For Se (P3_121), we look for the biaxial strain in the (0001) plane at which the volume per atom comes to 22.298 Å³, allowing a deviation of 0.080 Å³. Each run uses revPBE+D3(BJ) in CP2K. Calculations are available only at the following settings: -2.4, -1.2, 0, +1.2 and +2.4 %.

At 0 %, the first result is 23.094 Å³.

The value so far is too high. Because stretching a crystal usually gives it more volume, the next setting should lie on the side this indicates, so we try −1.2 %. It gives 22.709 Å³.

Next, a straight line through the two latest points suggests about −2.5 %. The nearest available choice, −2.4 %, yields 22.319 Å³.

So −2.4 % is the answer, giving 22.319 Å³.